r2SCAN calculations with VASP locate the biaxial strain in the (110) plane giving TaC (rock salt) a mean nearest-neighbour distance of 2.2009 Å (tolerance 0.0020 Å). The accessible settings are restricted to -1.5, -1, -0.5 and 0 %.

The run at −1 % returns 2.2117 Å. The value is too high. Since stretching a crystal usually moves its atoms apart, the next setting is −1.5 %, which gives 2.2005 Å. This satisfies the tolerance, and the search is complete after two runs.